Target work function for VO2 (P4_2/mnm): a search over the thickness of a film with (100) faces

This section describes how I searched for the thickness of a film with (100) faces at which the work function of VO2 (P4_2/mnm) equals 5.503 eV within 0.020 eV, with calculations at the r2SCAN level in VASP. I took the geometries from a prior relaxation with LDA. Only 4.5, 6.8, 9.1 and 11.3 Å can be used as settings.

I started at 11.3 Å, which gives 5.653 eV. First run: an extreme setting, and the value is too high. There is nothing further out in that direction, so the search moves the other way. 6.8 Å gives 5.510 eV. That is close enough to the target of 5.503 eV, and no further runs were needed.